This search targets a minimum direct gap of 1.898 eV, within 0.006 eV, for MgZnO2 (P3m1), varying the strain along [0001] under uniaxial stress. All runs use TPSS in Quantum ESPRESSO 7.5. All structures were relaxed with PBEsol before these calculations. Calculations are available only at the following settings: -3, -1.5, 0, +1.5 and +3 %.

The first run, at 0 %, gives 1.932 eV. Too high so far. The direction cannot be inferred from a single run, so the next run is at −1.5 %, with a result of 1.958 eV. The linear estimate from the last two runs is about +2.0 %. The run is made at +1.5 %, the nearest available setting, and gives 1.900 eV. This lies within the tolerance of the target value, and the search ends here.